We want to find the share of As replaced by P at which InAs (zinc blende) has a volume per atom of 26.04 Å³, allowing 0.10 Å³ either way. Each run is a calculation with PBEsol+D3 in SIESTA. Runs are available at 0, 25, 50, 75 and 100 % and at no other settings.

Our starting point is 0 %, which gives 28.21 Å³. The value from the first run, made at the end of the range, is too high. The remaining settings all lie on one side, so 25 % comes next. It yields 27.50 Å³. A straight line through the last two runs reaches the target at about 76 %. The nearest available setting is 75 %, which gives 26.07 Å³. We are now close enough to the target of 26.04 Å³, and the search is complete after three runs.